I looked for the biaxial strain in the (001) plane that brings the c-axis phonon-limited resistivity at 300 K of MoSi2 (I4/mmm) to 11.1 μΩ cm, within 0.1 μΩ cm, using r2SCAN in the unnamed plane-wave code and trying one setting after another. I should add that I can only run the calculations at -2.4, -1.2, 0 and +1.2 % and at nothing in between.

At 0 %, the first calculation came out at 11.7 μΩ cm. It was too high, and without a second point I had no idea which way to go, so I ran -2.4 % as well, giving 11.1 μΩ cm. Since this lies within the tolerance, the search was complete after two runs.